# Locating the biaxial strain in the (0001) plane that gives In3SbP2 (P3m1) a chosen density

This brief seeks the biaxial strain in the (0001) plane that brings the density of In3SbP2 (P3m1) to 5.096 g/cm³ within 0.010 g/cm³, using PBEsol in GPAW. No settings other than -2, -1, 0, +1 and +2 % are available for calculation.

A first run at +2 % yields 5.058 g/cm³. With the result too low and given that stretching a crystal usually lowers its density, the search moves to +1 %: 5.128 g/cm³. The target of 5.096 g/cm³ sits between the results for +1 % and +2 %, two neighbouring settings, and neither is close enough. +1 % gives the nearer value, 5.128 g/cm³. A linear fit between the two suggests about +1.5 %.